The question is which of 10 crystals of four elements reaches a formation energy of −1.048 eV/atom, to within 0.100 eV/atom. Each candidate is calculated separately with r2SCAN, using VASP 6.6.1. The table below lists the mean nearest-neighbour distance for each candidate. These values come from earlier calculations.

| candidate | structure | mean nearest-neighbour distance (Å) |
|---|---|---|
| In3CuSb2S2 | P-4m2 | 2.5874 |
| AlBiAsP | R3m | 2.5438 |
| ZrTi2Pb3O9 | Pm | 2.0255 |
| VWCO | R3m | 2.0828 |
| Mg2Sc3AlO8 | R-3m | 1.9883 |
| ScAlInN3 | P-3m1 | 2.1797 |
| GaAgSeS | I2_12_12_1 | 2.3889 |
| TiCrAgS4 | Imma | 2.4335 |
| W3MoSi7Ge | Pm | 2.5863 |
| SiSnPb2Sb4 | I-4 | 2.9270 |

Among crystals of four elements, a larger mean nearest-neighbour distance mostly goes with a higher formation energy, as earlier results show. We use this to choose among the candidates.

First, Mg2Sc3AlO8 is calculated. The result is a formation energy of −3.488 eV/atom. This is too low, so the next candidate should have a larger mean nearest-neighbour distance. We take In3CuSb2S2, whose mean nearest-neighbour distance is 2.5874 Å. It gives −0.351 eV/atom. From the last two results, a straight line points to a mean nearest-neighbour distance near 2.4543 Å. TiCrAgS4 is nearest among those left, with 2.4335 Å, and gives −1.068 eV/atom. This matches the target of −1.048 eV/atom within the tolerance, so this crystal is the one we are looking for.